Target: a minimum direct gap of 1.13 eV, within 0.10 eV, among 9 crystals of the CdI2 type. Candidates are calculated sequentially with PBE+D3(BJ) in VASP 6.6.1.

Earlier calculations give the following values of formation energy for the candidates.

| candidate | formation energy (eV/atom) |
|---|---|
| HfO2 | −3.36 |
| SiSe2 | −0.36 |
| HfSe2 | −1.34 |
| ZrO2 | −3.24 |
| MgCl2 | −2.00 |
| GeS2 | −0.35 |
| SnS2 | −0.53 |
| SnO2 | −1.56 |
| HfS2 | −1.70 |

Earlier results for crystals of the CdI2 type show that those with a higher formation energy mostly have a smaller minimum direct gap, and this guides the choice of the next candidate.

The search starts with HfO2. Its minimum direct gap comes out at 4.92 eV.

Since the value is too high, SnS2 is tried next because of its higher formation energy of −0.53 eV/atom. Its result is 1.74 eV.

Too high. The next choice is GeS2, whose formation energy of −0.35 eV/atom is higher, and it yields 1.22 eV.

With 1.22 eV, GeS2 is within tolerance of the target. In total, three runs were needed.